Using PBEsol in GPAW 26.7.0, runs at several settings of thickness of a film with (11-20) faces are made until the surface energy of TiMoN2 (P-6m2) lies within 0.01 J/m² of 2.96 J/m². Runs can be done only at 4.3, 5.7, 7.1 and 8.5 Å.

Run one is made at 4.3 Å and gives 3.00 J/m². Result of the first run: too high, at an extreme setting. That leaves the settings on one side only. Next: 7.1 Å, which gives 2.94 J/m².

Between 4.3 Å and 7.1 Å the result crosses the target, so the next run is at 5.7 Å. It gives 2.96 J/m². The search therefore ends here, after three runs, with a result close enough to 2.96 J/m².